The question addressed here is which biaxial strain in the (001) plane brings the mean nearest-neighbour distance of AlCo2CuO4 (C2/m) to 1.862 Å, to within 0.002 Å, and it is answered by a series of PET-OMAD-S calculations with UPET. The setup permits computations at -1.5, -0.75, 0, +0.75 and +1.5 %, and no further settings are included in the series.

Starting at 0 %, we obtain 1.881 Å. As the current result is too high and stretching a crystal usually moves its atoms apart, the search continues on the side this indicates, with -0.75 %. That run gives 1.872 Å. A straight line through the last two runs reaches the target at about -1.58 %. The nearest available setting is -1.5 %, and there the calculation gives 1.861 Å. This lies within the tolerance around the target of 1.862 Å, so the search ends here after three runs.